Finding the shear strain between [110] and [001] that gives SiC (zinc blende) a set band gap

For SiC (zinc blende), we search for the shear strain between [110] and [001] that brings the band gap to 1.12 eV. A result within 0.01 eV counts as a match. The method is PBEsol, and the program is FLEUR MaX-R8.1. Before these calculations, the structures had been relaxed with a different method, r2SCAN. The runs are limited to 0, +0.75, +1.5 and +2.25 %.

We begin with a run at +1.5 %. It gives 1.17 eV. This is too high. One run does not show which way to go. So we make a second run at +0.75 %. It gives 1.21 eV.

A straight line through the last two runs reaches the target at about +2.44 %. The nearest setting we can use is +2.25 %. It gives 1.12 eV. That is close enough to the target of 1.12 eV. The search stops here.

The next table shows every run in the order it was done.

| strain (%) | band gap (eV) |
|---|---|
| 1.5 | 1.17 |
| 0.75 | 1.21 |
| 2.25 | 1.12 |